Task: find the strain along [0001] under uniaxial stress that brings the mean nearest-neighbour distance of CeAuSn (P6_3mc) to 2.8899 Å. The result may deviate by 0.0005 Å. We compute with PBEsol in GPAW 26.7.0. Only the following settings can be computed: -1, 0, +1 and +2 %.

At 0 %, the first run yields 2.8928 Å.

Too high. A single run cannot show the direction. The next run is at +2 %. It yields 2.8864 Å.

A linear estimate puts the target at about +0.9 %. The closest setting we can use is +1 %. This yields 2.8896 Å.

That lies within the tolerance. The search took three runs.